# Dependence of the mean nearest-neighbour distance of YNbO4 (Cmmm) on pressure

Target: mean nearest-neighbour distance of YNbO4 (Cmmm) equal to 2.020 Å ± 0.002 Å, varying the pressure. Method: LAK, run in VASP. Calculations are available only at the following settings: 0, 3, 6 and 12 GPa.

The first run, at 0 GPa, gives 2.036 Å. Present result: too high. Relevant relation: pressure usually brings the atoms closer together. Next setting: 6 GPa. Result at 6 GPa: 2.020 Å. The tolerance is met, and no further runs are needed. The search took two runs.